The search here runs through 15 crystals that contain germanium, looking for a band gap of 5.96 eV within 0.10 eV. Each candidate is calculated in turn with HSEsol, using the unnamed plane-wave code. These values rest on structures that had already been relaxed with a different method, PBEsol. Already on hand for all candidates is the mean atomic mass, given below.

```
candidate    structure  mean atomic mass (u)
GeO2              Pbcn                 34.88
GeO2            rutile                 34.88
SiGe5N8            I-4                 35.95
CaCoNiGe2        I-4m2                 60.59
Si5Ge7              C2                 54.07
Zr3Ge3N8          Imm2                 43.12
Si3Ge              R3m                 39.22
SiGe2SnO8         Cmm2                 35.00
ZrHf2GeO8         Pmm2                 54.07
Ge3Sn3N8            C2                 49.01
In2Ge2O7          C2/m                 44.26
Ru2SiGe           P2_1                 75.71
Ge3N4            I-43d                 39.13
Au2Ge      cubic Laves                155.52
SiGeO4            P2_1                 27.45
```

Earlier results for crystals that contain germanium show that those with a higher mean atomic mass mostly have a smaller band gap, which helps guide the choice.

To begin, Si5Ge7 is calculated. Its band gap is 1.01 eV.

Below the target, then. Next in line is SiGeO4, chosen for its lower mean atomic mass of 27.45 u, and it gives 6.02 eV.

That matches the target of 5.96 eV, so this crystal is the one sought.